### Search over pressure for a target volume per atom of Ge (P6_3/mmc)

This search looked for the pressure that brought the volume per atom of Ge (P6_3/mmc) to 21.65 Å³, within 0.06 Å³, using r2SCAN calculations in VASP 6.6.1. The settings open to the runs were limited to 0, 1.5, 3 and 4.5 GPa.

At 0 GPa, the first result was 22.87 Å³. At this point the result was too high. It is known that pressure lowers the volume per atom, so the search moved to 3 GPa. This gave 22.04 Å³. A straight line through the last two runs reached the target at about 4.4 GPa. The nearest available setting was 4.5 GPa, which gave 21.68 Å³. The result matched the target of 21.65 Å³ within the tolerance, and no further runs were made.